We search among 11 crystals of three elements for one with an elastic constant C12 of 76.3 GPa within 5.0 GPa, computing one candidate at a time with PET-MAD-S 1.6 in UPET.

We take the volume per atom of each candidate from earlier calculations and collect it in the table below.

```
candidate  structure  volume per atom (Å³)
K4SnS4         P-43m                30.402
SiGe3Sn2        P3m1                26.380
Pb5SeS4         R-3m                27.312
LiInC12       P6/mmm                11.318
MgPb3Se4        R-3m                27.205
B4SbAs3        P-43m                14.786
YGa4N5          R-3m                10.387
BaCdF4          R-3m                16.222
Bi2SO2        I4/mmm                17.688
HgPb2S3        P-3m1                24.823
Hf5GeN8         R-3m                12.617
```

Among crystals of three elements, a larger volume per atom has mostly gone together with a lower elastic constant C12 in earlier results, and the search makes use of this.

We begin with K4SnS4 and find 9.8 GPa. Since the result is too low, we go to a smaller volume per atom: HgPb2S3, at 24.823 Å³, gives 70.2 GPa. Too low. Next comes BaCdF4, with a smaller volume per atom of 16.222 Å³. We obtain 76.5 GPa. That is within the tolerance, so the search has found its crystal.